## Screening crystals of space group I4/mmm that contain nitrogen for a target elastic constant C33

The question is which of 13 crystals of space group I4/mmm that contain nitrogen has an elastic constant C33 of 603.4 GPa, to within 20.0 GPa. Candidates are calculated one after the other with PBEsol in Quantum ESPRESSO 7.5. The starting point is the formation energy of each candidate, taken from earlier calculations. The table lists them.

```
candidate  formation energy (eV/atom)
HfTi2N3                       -1.9343
Zr2HfN3                       -1.9680
Ca2BeN2                       -1.0685
YSc2InN4                      -1.4023
Sc2AlInN4                     -1.2364
Li2GeN2                       -0.1654
Zr2HfCN2                      -1.6815
Sc2InN3                       -1.3154
Li2CN2                        -0.7200
Y2InN3                        -1.1960
Li2SiN2                       -0.4138
Ba2ZnN2                       -0.5340
HfTi2CN2                      -1.5887
```

In crystals of space group I4/mmm that contain nitrogen, the elastic constant C33 and the formation energy have mostly varied in opposite directions in earlier results. The search relies on this tendency when choosing candidates.

For the first candidate, Sc2AlInN4, the elastic constant C33 is 368.0 GPa.

The value falls short of the target, so the search moves to a lower formation energy. The next candidate, HfTi2N3, has -1.9343 eV/atom. It yields 576.9 GPa.

Too low a value calls for a lower formation energy. The candidate Zr2HfN3, with -1.9680 eV/atom, is calculated next and gives 603.7 GPa.

This crystal meets the target of 603.4 GPa within the tolerance. Three runs were needed in total.